# CsPbBr3 (cubic perovskite): setting the volume per atom by share of Pb replaced by Sn

Goal: find the share of Pb replaced by Sn at which CsPbBr3 (cubic perovskite) has a volume per atom of 41.880 Å³ within 0.100 Å³, using r2SCAN calculations in VASP 6.6.1. Runs are possible only at 0, 25, 50, 75 and 100 %.

First run: 25 %, giving 41.288 Å³. Since the value is too low and a single run cannot tell the direction, 50 % is tried next, giving 40.726 Å³. Wrong direction. Turning to the other side, a run at 0 % gives 41.845 Å³. The target of 41.880 Å³ is met within the tolerance, and the search is complete after three runs.